This page records a search for the strain along [001] under uniaxial stress that brings the density of TiBrN (Pmmn) to 4.401 g/cm³ (tolerance 0.008 g/cm³), using MACE-MPA-0+D3(BJ) in MACE. Runs are possible at -4.5, -3, -1.5 and 0 % and at no other settings.

Starting at -4.5 %, I get 4.504 g/cm³.

The result so far is too high. Since stretching a crystal usually lowers its density, I moved to -1.5 %, which gives 4.405 g/cm³. This meets the target of 4.401 g/cm³ within the tolerance, and I stopped after two runs.